Among 13 crystals that contain barium, one with a bulk modulus of 156.3 GPa is wanted. Results within 4.0 GPa count as a match. The bulk modulus comes from MACE-MPA-0 calculations in MACE, done for one candidate after another.

The next table shows one value per candidate. It is the volume per atom, taken from earlier calculations.

\begin{tabular}{lrr}
\hline
candidate & structure & volume per atom (Å³) \\
\hline
BaTa2PbO6 & P4/mmm & 13.970 \\
Ba2ZrSnSe6 & P4/mmm & 30.404 \\
Ba3Sc2O6 & I4/mmm & 17.305 \\
Ba2TaSnO6 & R-3m & 15.386 \\
BaSrGe2O6 & P4/mmm & 12.006 \\
BaSrTiSnO6 & F-43m & 13.380 \\
BaZr2PbO6 & Cmcm & 15.107 \\
Ba3Nb2SnO9 & P4/mmm & 14.581 \\
Ba2NbFeO6 & Fm-3m & 13.893 \\
BaZrAl4Si2Ge2 & P2/m & 21.441 \\
Ba2FeSnO6 & P4/mmm & 13.898 \\
BaSrTaSnO6 & P4/mmm & 14.546 \\
BaCaZr2O6 & Fm-3m & 14.915 \\
\hline
\end{tabular}

The choice of candidate follows earlier results. For crystals that contain barium, the bulk modulus mostly falls as the volume per atom rises.

1. The search begins with BaSrTiSnO6. Its bulk modulus is 150.4 GPa.
2. The result falls short of the target. The next crystal needs a smaller volume per atom. BaSrGe2O6 fits this with 12.006 Å³. Its result is 158.3 GPa.

The result lies within the tolerance. This crystal is the answer, found after two runs.